Using PET-OMat-S in UPET 0.3.1, runs at several settings of pressure are made until the lattice parameter b of FeNiB (Ima2) lies within 0.005 Å of 4.938 Å. Only the following settings are available: 0, 4, 8 and 16 GPa.

At 0 GPa, the first run gives 5.036 Å. So far the result is too high, and pressure usually shortens the lattice parameters. This points to 4 GPa as the next setting. It gives 5.011 Å. The straight line through the last two points meets the target near 15.7 GPa. Next, then, is 16 GPa, with 4.936 Å. The search therefore ends here, after three runs, with a result close enough to 4.938 Å.

Below is a summary of all runs, kept in the order in which they were performed.

```
pressure (GPa)  b (Å)
0               5.036
4               5.011
16              4.936
```